Among 14 crystals that contain molybdenum, we seek one with a formation energy of −0.1589 eV/atom to within 0.0300 eV/atom, calculating the formation energy with rVV10 in the unnamed plane-wave code for one candidate at a time. The mean nearest-neighbour distance of each candidate, known from earlier calculations, is listed below.

| candidate | structure | mean nearest-neighbour distance (Å) |
|---|---|---|
| WMoTeS3 | P2_1/m | 2.488 |
| MoTe2 | CdI2 type | 2.780 |
| MoTe2 | P6_3mc | 2.766 |
| Mo2Te2SeS | Cm | 2.569 |
| IrMoSe4 | P2/m | 2.558 |
| NbMoSe4 | Cm | 2.590 |
| MoTeSe | P6_3mc | 2.642 |
| ZrMoS4 | P2/m | 2.494 |
| Mo3Te5Se | R3 | 2.625 |
| CrMoS4 | P-6m2 | 2.378 |
| WMoTe3S | C2/m | 2.598 |
| HfMoTe2Se2 | P2/m | 2.706 |
| WMo3Te4Se4 | P3m1 | 2.656 |
| Ta2Mo2Te7Se | Pm | 2.767 |

For crystals that contain molybdenum, earlier data suggest that the formation energy is mostly higher where the mean nearest-neighbour distance is larger, which is used to direct the search.

HfMoTe2Se2 is calculated first and gives −0.5670 eV/atom. With the value too low, a larger mean nearest-neighbour distance is sought, and MoTe2 (CdI2 type) (2.780 Å) is selected. It returns −0.0106 eV/atom. Joining the two most recent results with a straight line indicates a mean nearest-neighbour distance of roughly 2.760 Å. MoTe2 (P6_3mc), at 2.766 Å, is the closest remaining choice and returns −0.1721 eV/atom. The target is reproduced within the tolerance, and this crystal is accordingly selected.